Goal: a band gap of 2.3 eV ± 0.1 eV among 11 crystals of space group Imma. Candidates are calculated one by one (mBJ, VASP). All structures had been relaxed with PBEsol first. Each candidate's mean atomic mass is known beforehand and given below.

\begin{tabular}{lr}
\hline
candidate & mean atomic mass (u) \\
\hline
Y2HfTiO7 & 47 \\
MgGa2O4 & 33 \\
MgIn2O4 & 45 \\
SrSnO3 & 51 \\
MgZnSiO4 & 26 \\
SiGe4 & 64 \\
ZnCdSiO4 & 39 \\
MgZnGeO4 & 32 \\
ZnCdGeO4 & 45 \\
MgAl2O4 & 20 \\
ScZnGaO4 & 35 \\
\hline
\end{tabular}

Earlier results for crystals of space group Imma show that those with a higher mean atomic mass mostly have a smaller band gap. This guides the choice.

Start with ScZnGaO4: 4.8 eV.

Too high, hence SrSnO3, with mean atomic mass 51 u, which is higher. It gives 3.4 eV.

A straight line through the last two results puts the target at a mean atomic mass of about 64 u. Nearest among those left is SiGe4 (64 u), which gives 1.0 eV.

The search closes without a find. Between 51 u and 64 u, where the results and the guiding rule put the mean atomic mass of the wanted crystal, there is no untried candidate. Of all results, the one for SrSnO3 came closest, at 3.4 eV.